We seek the biaxial strain in its plane at which CoIrCl6 (single layer) has an electron affinity of 5.38 eV, within 0.01 eV. The calculations use PBE in Quantum ESPRESSO. Only the following settings can be computed: 0, +0.75, +1.5 and +2.25 %.

A run at 0 % comes first. It returns 5.30 eV. An extreme setting was tried first. The value there is too low. Only one direction is left open. Setting +1.5 % is run next. It yields 5.39 eV. The result is close enough to 5.38 eV. No further run is needed.